### Density across crystals of space group P4/mmm: locating a target value

The question is which of 9 crystals of space group P4/mmm has a density of 8.693 g/cm³, within 0.500 g/cm³. The density is calculated with LDA in CP2K 2026.2, one candidate at a time. The mean atomic mass of each candidate is already known and listed below.

| candidate | mean atomic mass (u) |
|---|---|
| TiO | 32 |
| C | 12 |
| CaF2 | 26 |
| CuCl2 | 45 |
| TaRu | 141 |
| AgAu | 152 |
| MnAu | 126 |
| TiRh | 75 |
| TiPd | 77 |

Within crystals of space group P4/mmm, those with a higher mean atomic mass have mostly shown a higher density in earlier results, and the selection follows this rule.

For CaF2, the first candidate, the result is 3.347 g/cm³. With the result below the target, the search moves to a higher mean atomic mass and takes TiPd (77 u), which gives 8.908 g/cm³. This crystal meets the target of 8.693 g/cm³, so the search ends after two runs.